The task is to find the biaxial strain in the (0001) plane at which the mean nearest-neighbour distance of Ga8Se5S3 (P3m1) reaches 2.4354 Å, within 0.0010 Å. We answer this with rev-vdW-DF2 calculations in Quantum ESPRESSO 7.5. The available settings are -1, 0, +1 and +2 %. Nothing in between can be computed.

Our starting point is 0 %, with a result of 2.4265 Å.

It helps to remember that stretching a crystal usually moves its atoms apart. Our value is too low, so +1 % is the next setting on the right side, and it gives 2.4348 Å.

This value is close enough to the target, and we stop after two runs.